The strain normal to the plane of Ni2Pd (C2/c) as a function of biaxial strain in the (010) plane: locating a target value

At which biaxial strain in the (010) plane does Ni2Pd (C2/c) reach a strain normal to the plane of 1.537 %, within 0.100 %? We determine this by PET-OMat-S calculations with UPET 0.3.1. Keep in mind that calculations are possible at -1.6, -0.8, +0.8 and +1.6 % and at no other settings.

The starting point is +0.8 %, with a result of -0.649 %. Known from physics: a crystal that is stretched in a plane usually gets thinner across it. With the current value too low, the search moves to -0.8 % and obtains 0.736 %. From a linear estimate through the two most recent runs, the target should lie at about -1.73 %. The next run is at -1.6 %, the nearest available setting, and gives 1.542 %. That is close enough to the target, and no further run is needed.